Which of 11 crystals that contain nitrogen has a density of 4.27 g/cm³, within 0.20 g/cm³? The density is calculated with PBE in CP2K, one candidate at a time.

The candidates are listed below together with their mean atomic mass, which is known beforehand.

| candidate | structure | mean atomic mass (u) |
|---|---|---|
| Zr2HfTiN4 | P2/m | 58 |
| Nb6C5N | P-31m | 53 |
| WMo3N4 | P-6m2 | 66 |
| ZrPbBiN | P3m1 | 130 |
| ZrTaN2 | P-6 | 75 |
| GaIn3AsN3 | Amm2 | 66 |
| LaPd3I2N2 | Cc | 92 |
| ScAl2Ga2N5 | R3m | 31 |
| TaNb4N5 | R-3m | 62 |
| Ca3PN | Pm-3m | 33 |
| V6PN2 | P-31m | 41 |

The choice of candidates is guided by a trend seen in earlier results for crystals that contain nitrogen, in which a higher mean atomic mass is mostly accompanied by a higher density.

Calculated first, ZrTaN2 has a density of 9.99 g/cm³.

Since the value is too high, the next candidate should have a lower mean atomic mass. ScAl2Ga2N5, with 31 u, gives 4.29 g/cm³.

With this value close to 4.27 g/cm³, the search has found its crystal after two runs.